The question is at which strain along [001] under uniaxial stress the minimum direct gap of ZrO2 (I4_1/amd) reaches 6.131 eV, within 0.009 eV. I answer it with HSE06@PBE calculations in GPAW. I took the crystal structures from a previous relaxation with PBEsol. The set of settings I can compute is fixed to -1.5, 0, +1.5 and +3 %, and no other setting can be checked.

I begin with a run at +3 % and obtain 6.253 eV. I began at the extreme setting of the range. That result was above the target, which leaves only the settings on one side. With 0 % I get 6.126 eV. This is close enough to 6.131 eV, so no further run is needed. An interpolation between the runs puts exactly 6.131 eV at roughly +0.12 %.